**Setting the biaxial strain in the plane normal to [001] so that ZnS (zinc blende) has the required shortest interatomic distance**

We seek the biaxial strain in the plane normal to [001] at which ZnS (zinc blende) has a shortest interatomic distance of 2.327 Å (tolerance 0.003 Å). The shortest interatomic distance is calculated with PBEsol, using the unnamed code. Calculations can only be run at the following settings: -3, -2.5, 0, +2 and +3 %.

The first run, at 0 %, gives 2.319 Å. So far the result is too low, and stretching a crystal usually moves its atoms apart. This points to +2 %, where we obtain 2.332 Å. The search ends without a match. Settings 0 % and +2 % sit next to each other and bracket 2.327 Å, but both miss the tolerance. Of the two, +2 % comes closest with 2.332 Å. Interpolating linearly gives an estimate of about +1.23 % for the target.